### Which biaxial strain in the (001) plane gives the wanted strain normal to the plane for Zr2Al (I4/mcm)

The strain normal to the plane of Zr2Al (I4/mcm) should come to 0.601 %, within 0.100 %. I searched for the biaxial strain in the (001) plane that does this, using SevenNet-l3i5 in SevenNet. The calculations can only be done at -1, -0.5, +0.5 and +1 %, so those are the values to pick from.

I began with a run at +0.5 %. It came out at -0.588 %. The value so far is too low. We know that a crystal that is stretched in a plane usually gets thinner across it. So I tried -0.5 % next. It gives 0.625 %.

This lies within the tolerance of the target. The search took two runs. Between the runs, an interpolation puts exactly 0.601 % near -0.480 %.